A target effective hole mass sought across crystals of four elements

The aim is to identify, among 12 crystals of four elements, a crystal whose effective hole mass is 0.24 mₑ to within 0.06 mₑ. Candidates are calculated one after another with LDA using CP2K. Prior to these calculations, all structures had been relaxed using PBEsol.

Each candidate's minimum direct gap has already been calculated. The values are given in the table below.

```
candidate     structure  minimum direct gap (eV)
CaH12Br2O6         P321                     4.35
Cs4MgAs2Cl12       R-3m                     3.02
Al3Ga2In2P7       I-4m2                     1.48
Sc5AlGaN7            Cm                     1.01
Sc2Al3In2N7         R3m                     1.48
Sc2AlInS6            R3                     1.33
YSc2InN4            R3m                     1.45
Zn3Cd2Te4Se         R3m                     0.47
RbYSn2O6          I-42m                     1.19
Al2Ga2SiO8         C2/m                     3.28
LaYSc2O6             Cm                     3.35
AlGa3In2N6         P31m                     1.27
```

Among crystals of four elements, a larger minimum direct gap has mostly gone with a larger effective hole mass in earlier results, and the search uses this as a guide.

The search starts with Al2Ga2SiO8, which gives 3.34 mₑ.

As the result exceeds the target, the next candidate should have a smaller minimum direct gap. Zn3Cd2Te4Se, with 0.47 eV, yields 0.20 mₑ.

With this result the target of 0.24 mₑ is met within the tolerance, and this crystal is therefore the answer.